Searching crystals of space group Pmmm that contain nitrogen for a wanted density

The question is which of 15 crystals of space group Pmmm that contain nitrogen reaches a density of 6.325 g/cm³ within 0.300 g/cm³. Each candidate gets its own PBE calculation in VASP.

Each candidate is listed with its mean atomic mass, known beforehand.

```
candidate	mean atomic mass (u)
ZrVN2	43
Sc3GaN4	33
Y2Sc3AlN6	35
Cu3Ag3AsN	75
Hf3Ti5N8	55
Ta8C3N5	97
ZrHf3C3N	85
Sc3InN4	38
Sc2GaInN4	41
Nb2CN	53
Sc3AlN4	27
Nb8C3N5	53
YScGaN3	41
Zr2CN	52
YScInN3	48
```

Earlier results for crystals of space group Pmmm that contain nitrogen show that those with a higher mean atomic mass mostly have a higher density. I use this to guide the choice.

1. Starting with YScGaN3, I obtain a density of 5.568 g/cm³.
2. Too low, so I move to a higher mean atomic mass and pick YScInN3 (48 u). The result is 6.107 g/cm³.

The result is close enough to 6.325 g/cm³, which makes this the crystal I was after.